The target is a volume per atom of 13.46 Å³ for Nb2C (CdI2 type), with an accepted deviation of 0.03 Å³. The required pressure is found from a series of LDA calculations in SIESTA 5.4.2. Only the settings 0, 3, 6 and 12 GPa are available for runs.

The first run is made at 12 GPa and gives 13.03 Å³. So far the result is too low. It is known that pressure lowers the volume per atom. The search is therefore moved to 6 GPa, and 13.31 Å³ is obtained. The last two runs are joined by a straight line, which meets the target at roughly 2.8 GPa. A run at 3 GPa, the nearest available setting, yields 13.46 Å³. The target is thereby met within the tolerance, so no further runs are made.